We look for the thickness of a film with (110) faces that brings the ionisation energy of TiO2 (rutile) to 7.820 eV, allowing a deviation of 0.010 eV. The runs are LDA calculations carried out in CP2K 2026.2. Calculations are available only at 6.5, 9.7, 13 and 16.2 Å, so the answer has to be chosen from among these settings.

We begin at 9.7 Å and obtain 7.744 eV. The value is below the target, but one run alone does not show the direction, so we try 6.5 Å next and obtain 7.827 eV. This is within the tolerance, so the search ends here after two runs.